At which pressure does the Grüneisen parameter of HfO2 (P4_2/nmc) reach 2.05, within 0.01? This section answers the question with PBEsol calculations in VASP. Calculations are available only at 0, 2.5, 5 and 7.5 GPa.

The initial run is made at 0 GPa and gives 2.11. A value that is too high at the extreme setting of the range leaves only one direction open. The search continued with 5 GPa and obtained 2.00. A linear estimate from the last two runs places the target near 2.7 GPa. The closest setting that can be used is 2.5 GPa, and it yields 2.05. With this result inside the tolerance, the search is complete.

The following table summarises every run discussed above, listed in the order of execution.

| pressure (GPa) | Grüneisen parameter at 300 K |
|---|---|
| 0 | 2.11 |
| 5 | 2.00 |
| 2.5 | 2.05 |